# The strain along [110] under uniaxial stress at which ZnS (zinc blende) reaches a target volume per atom

Runs with PBEsol in VASP 6.6.1 are used to determine the strain along [110] under uniaxial stress at which ZnS (zinc blende) has a volume per atom of 19.38 Å³, within 0.01 Å³. The settings open to calculation are limited to 0, +1, +2 and +3 %.

Starting at 0 %, the result is 19.24 Å³. At this stage the result is too low. It is known that stretching a crystal usually gives it more volume, so the search moved to +1 %, which gave 19.31 Å³. A straight line through the last two runs reaches the target at about +2.0 %. The nearest available setting is +2 %, which gives 19.38 Å³. This lies within the tolerance, so the search ends here.